So for Sr (bcc), we're looking for the share of Sr replaced by Ba where the density comes out at 3.650 g/cm³, within 0.050 g/cm³. The runs are PBEsol, done in GPAW. The choices are 0, 25, 50, 75 and 100 %. Those are the only settings we can run.

Start with 50 %. It comes out at 3.396 g/cm³. That's too low. One run doesn't tell us which way to go. So we try 0 % next. It gives 2.864 g/cm³. A linear estimate from the last two runs says about 74 %. Closest available is 75 %. It gives 3.670 g/cm³. That is inside the tolerance. We end the search after three runs.